Among 13 crystals of three elements, one with a bulk modulus of 101 GPa (tolerance 8 GPa) is sought. Each candidate is calculated in turn with PET-OMAD-S in UPET 0.3.1.

Earlier calculations give the volume per atom of each candidate:

<table>
<tr><th>candidate</th><th>structure</th><th>volume per atom (Å³)</th></tr>
<tr><td>In3Au2Sn</td><td>R3m</td><td>23.633</td></tr>
<tr><td>Si8SnC3</td><td>Cm</td><td>15.424</td></tr>
<tr><td>Mo2SbAs</td><td>P-6m2</td><td>17.314</td></tr>
<tr><td>B7PN6</td><td>I-4m2</td><td>6.521</td></tr>
<tr><td>SiGe2Pb</td><td>Pmn2_1</td><td>25.811</td></tr>
<tr><td>Sc3TlC</td><td>Pm-3m</td><td>18.207</td></tr>
<tr><td>TiSi3C4</td><td>P3m1</td><td>10.991</td></tr>
<tr><td>Cu4AuSn</td><td>C2</td><td>13.965</td></tr>
<tr><td>Na3PSe4</td><td>P-42_1c</td><td>23.665</td></tr>
<tr><td>LaNbO4</td><td>C2/c</td><td>13.962</td></tr>
<tr><td>CaSnO3</td><td>cubic perovskite</td><td>12.989</td></tr>
<tr><td>W2GeSn3</td><td>Cm</td><td>18.126</td></tr>
<tr><td>Zr2Hf5N7</td><td>C2/m</td><td>11.487</td></tr>
</table>

For crystals of three elements, earlier results link a larger volume per atom mostly to a lower bulk modulus. The next candidate is picked accordingly.

The first run, for In3Au2Sn, gives 68 GPa.

Too low. Next is Sc3TlC, whose volume per atom is smaller (18.207 Å³). Result: 99 GPa.

The result meets 101 GPa within the tolerance, and this crystal is the one looked for.